## Setting the volume per atom of InAu10Bi (C2) through the biaxial strain in the (100) plane

I looked for the biaxial strain in the (100) plane at which the volume per atom of InAu10Bi (C2) reaches 18.169 Å³, within 0.010 Å³, by calculating it with PBEsol in GPAW 26.7.0. Only -1.5, -1, -0.5 and 0 % can be used as settings.

At 0 %, the first calculation yields 18.372 Å³.

I found the value to be too high. As stretching a crystal usually gives it more volume, the next setting to try was -0.5 %, and it gave 18.298 Å³.

A linear estimate from the last two points gives about -1.37 %, so I chose the nearest available setting, -1.5 %. This yields 18.165 Å³.

This falls within the tolerance, which ends the search after three runs.